## A screen of crystals that contain cobalt by mean nearest-neighbour distance

Using SevenNet-l3i5 in SevenNet, we calculate the mean nearest-neighbour distance of 11 crystals that contain cobalt one by one until one reaches 2.4552 Å, within 0.0200 Å. The following table gives the known mean atomic mass of every candidate.

```
candidate,structure,mean atomic mass (u)
Cr3FeCoMoB4,Pm,41.00
AlCo2Pt,Pmmm,84.98
Mn2CoIrGe2,P-6m2,84.38
Ti3Co8Mo,R3m,59.25
AlCoCuIr,P3m1,85.42
Co3Ni3Ru2,P-4m2,69.38
YFeCo,Imma,67.89
MnCoP,P-62m,48.28
Co2Si,Pnma,48.65
CoNiAu2Sn4,C2/m,123.30
InCo4Ge,P-6m2,70.53
```

For crystals that contain cobalt, previous results suggest a simple guide: where the mean atomic mass is higher, the mean nearest-neighbour distance is mostly larger as well. The candidates are picked with this in mind. For InCo4Ge, the first candidate, the calculated mean nearest-neighbour distance is 2.4036 Å. The value is too low. A higher mean atomic mass should help, so Mn2CoIrGe2 (84.38 u) is next. Its result is 2.4516 Å. This is close enough to 2.4552 Å, so this crystal is the answer to the search.